The target is a density of states near the Fermi level of 0.635 states/eV per atom for HfWO4 (Cmmm), with a tolerance of 0.010 states/eV per atom. We vary the thickness of a film with (010) faces and calculate each setting with PBE in CP2K. We can run the calculation at 3.5, 7, 10.5 and 14 Å, and at no other setting.

We start at 10.5 Å and obtain 0.679 states/eV per atom. The result lies above the target, but a single run says nothing about the direction. A second run at 7 Å gives 0.633 states/eV per atom. That is close enough to the target of 0.635 states/eV per atom, and the search stops after two runs.